# Control of the minimum direct gap of H5C9SClO (P-1) by pressure

The aim was to find the pressure that brings the minimum direct gap of H5C9SClO (P-1) to 1.38 eV, within 0.02 eV. The calculations used r2SCAN+D3(BJ) in the unnamed code. No setting other than 0, 2, 4 and 8 GPa is accessible to the calculations.

The starting point was 8 GPa, which gave 1.17 eV. The search began at an extreme setting. That run gave a value below the target. All remaining candidates therefore lie on one side. The next run, at 2 GPa, gives 1.34 eV.

A linear estimate from the last two runs places the target near 0.6 GPa. We used the nearest available setting, 0 GPa, and obtained 1.43 eV. The search ends without a suitable setting. The neighbouring settings 0 GPa and 2 GPa bracket the target of 1.38 eV. Both results lie outside the tolerance. The nearer result is 1.34 eV, obtained at 2 GPa. Linear interpolation places the target at about 1.1 GPa.

A complete record of the runs, in the order in which they were made, is given in the table below.

```
pressure (GPa)  minimum direct gap (eV)
8                                  1.17
2                                  1.34
0                                  1.43
```